To find the share of O replaced by S for which the density of SrO (rock salt) is 3.784 g/cm³ (within 0.070 g/cm³), I ran a series of PET-OMAD-S calculations in UPET 0.3.1. Only 0, 25, 50, 75 and 100 % can be used as settings.

The first run, at 0 %, gives 5.115 g/cm³. First run: an extreme setting, and the value is too high. There is nothing further out in that direction, so the search moves the other way. 50 % gives 4.157 g/cm³. Drawing a straight line through the two most recent results puts the target at roughly 69 %. The nearest setting I can use is 75 %. It gives 3.911 g/cm³. The last step went in the right direction but not far enough, so I continued to 100 %. It gives 3.737 g/cm³. The value is within the tolerance, so the search was complete after four runs. An interpolation between the runs places exactly 3.784 g/cm³ at about 93.2 %.

The following table gives the complete sequence of runs described above.

```
share replaced (%)  density (g/cm³)
0                             5.115
50                            4.157
75                            3.911
100                           3.737
```